Calculations with PBE in CP2K are used to establish the thickness of a film with (110) faces that gives HfN (rock salt) a surface energy of 2.802 J/m², to within 0.004 J/m². Runs are limited to the following settings: 4.8, 6.4, 8 and 9.6 Å.

Starting at 4.8 Å, the calculation yields 2.861 J/m². At the outermost setting used in the first run, the value came out too high, which leaves only the settings on one side. Of these, 8 Å is taken next and gives 2.803 J/m². Agreement with the target within the tolerance is reached, and the search is closed, two runs having been made.